### Share of Cr replaced by Mo as a means of fixing the linear thermal expansion coefficient at 300 K of Cr (bcc)

For Cr (bcc), the share of Cr replaced by Mo is sought that gives a linear thermal expansion coefficient at 300 K of 5.0 ×10⁻⁶/K, with a tolerance of 0.1 ×10⁻⁶/K. All runs use PBEsol in VASP. The available settings are limited to 0, 25, 50, 75 and 100 %, and each run uses one of these.

First setting: 75 %. Result: 5.5 ×10⁻⁶/K. The result lies above the target. A single run cannot indicate the direction of change, so a second is made at 25 %, returning 6.2 ×10⁻⁶/K. Wrong direction, reversed. Next run at 100 %: 5.0 ×10⁻⁶/K. That lies within the tolerance, and no further runs are needed.